The aim was to find which of 11 crystals of space group Pm-3 had a maximum zone-centre phonon frequency without LO shift of 317 cm⁻¹, within 7 cm⁻¹. The maximum zone-centre phonon frequency without LO shift was calculated for one candidate at a time with PET-MAD-S 1.6 in UPET 0.3.1.

For all candidates, the mean atomic mass was known beforehand:

| candidate | mean atomic mass (u) |
|---|---|
| Nb7Mo | 93.29 |
| Ti6AuIr | 84.55 |
| IrW7 | 184.89 |
| Al7Mo | 35.60 |
| Lu6CdAu | 169.90 |
| AlMo6Ge | 84.41 |
| Ti7Ir | 65.91 |
| Lu6InAu | 170.20 |
| AlGaMo6 | 84.05 |
| Nb6AlAs | 82.42 |
| Lu6AuHg | 180.92 |

Earlier results for crystals of space group Pm-3 showed that those with a higher mean atomic mass mostly had a lower maximum zone-centre phonon frequency without LO shift. This trend guided the choice of candidates.

For Lu6InAu, the first candidate, the result was 170 cm⁻¹. Since the value fell short of the target, Nb7Mo was chosen for its lower mean atomic mass of 93.29 u. Its result was 237 cm⁻¹. Too low. A lower mean atomic mass was sought, and Al7Mo, at 35.60 u, gave 524 cm⁻¹. A straight line through the two latest results set the target near a mean atomic mass of 77.21 u, so Nb6AlAs, at 82.42 u, was calculated next. It gave 296 cm⁻¹. The result lay below the target. The next candidate, Ti7Ir, had a lower mean atomic mass (65.91 u) and gave 314 cm⁻¹. The match was found here, after five runs.